**Finding the strain along [0001] under uniaxial stress that gives Co (hcp) a chosen Fermi velocity**

This example asks at which strain along [0001] under uniaxial stress the Fermi velocity of Co (hcp) equals 3.832 ×10⁵ m/s, to within 0.005 ×10⁵ m/s. We answer it by calculations in FLEUR with PBE. Before these calculations, the structures had been relaxed with another method, PBEsol. Calculations are available only at the following settings: -1, 0, +1 and +2 %.

A first run at 0 % yields 3.819 ×10⁵ m/s. Too low, then. One result alone does not show the direction, so the next run is at +2 %. The result is 3.735 ×10⁵ m/s.

The direction was wrong, so we go the other way, to −1 %. The result is 3.842 ×10⁵ m/s. The target of 3.832 ×10⁵ m/s lies between the results for −1 % and 0 %, which are neighbouring settings, but neither result is within the tolerance. The closer of the two is −1 %, at 3.842 ×10⁵ m/s. A straight line between the two results reaches the target at about −0.6 %.

The runs described above are set out in the next table, in the same order in which they were carried out.

| strain (%) | mean Fermi velocity (×10⁵ m/s) |
|---|---|
| 0 | 3.819 |
| 2 | 3.735 |
| −1 | 3.842 |